# The biaxial strain in the (100) plane required for a chosen volume per atom in Si2N2O (Cmc2_1)

At which biaxial strain in the (100) plane does the volume per atom of Si2N2O (Cmc2_1) come to 12.549 Å³, to within 0.030 Å³? We answer this question with PBEsol calculations in VASP 6.6.1. Only the settings 0, +1, +2 and +3 % may be used for runs. Intermediate values are not accessible.

A first calculation at +2 % gives a value of 12.369 Å³.
Because stretching a crystal usually gives it more volume, a result that is too low tells us on which side of the current setting to look. The next run uses +3 % and yields 12.545 Å³.
This value is close enough to 12.549 Å³, and the search is complete after two runs.